The task: among 11 crystals of space group Cm, find one with a volume per atom of 21.5 Å³, within 0.6 Å³. Each candidate takes a PBEsol calculation in the unnamed plane-wave code, run one after another. For guidance we use the mean atomic mass, which is known for all candidates:

| candidate | mean atomic mass (u) |
|---|---|
| Ga3InSb2AsP | 84.2 |
| Ge2BiSb3Te4Se4 | 110.4 |
| MgZnHgTe3 | 112.2 |
| Mg2Zn4Te3S3 | 65.8 |
| Mn2NCl | 39.8 |
| ZrHf3Si8 | 70.9 |
| Nb2O5 | 38.0 |
| AlGaIn3P5 | 59.6 |
| Si7GeSn2 | 50.7 |
| TiNb2VS8 | 45.1 |
| CdHgS2 | 94.3 |

In earlier results for crystals of space group Cm, the volume per atom mostly rises with the mean atomic mass, so a higher mean atomic mass points to a larger volume per atom. This guides our choice.

1. Starting with Ge2BiSb3Te4Se4, we get a volume per atom of 29.1 Å³.
2. The result is above the target, so we move to a lower mean atomic mass. The crystal ZrHf3Si8, at 70.9 u, gives 16.0 Å³.
3. The last two results give a linear estimate of about 87.5 u for the mean atomic mass. Of the remaining crystals, Ga3InSb2AsP, at 84.2 u, is nearest, and it gives 26.2 Å³.

The search ends here without a match. From the results so far and the search rule, the crystal we want should have a mean atomic mass between 70.9 u and 84.2 u, but none of the untried candidates falls in that range. The closest result was that of Ga3InSb2AsP, at 26.2 Å³.